At what strain along [100] under uniaxial stress does the volume per atom of FeNiPdPt (P2/m) reach 13.132 Å³, to within 0.010 Å³? We answer this with calculations using PBEsol in Quantum ESPRESSO. The set of available settings is limited to 0, +1.5, +3 and +4.5 %.

At 0 %, the first calculation gives 13.042 Å³.

At this stage the value is too low. We know that stretching a crystal usually gives it more volume, so we move to +1.5 % and obtain 13.127 Å³.

This result is close enough to the target, so no further runs are needed.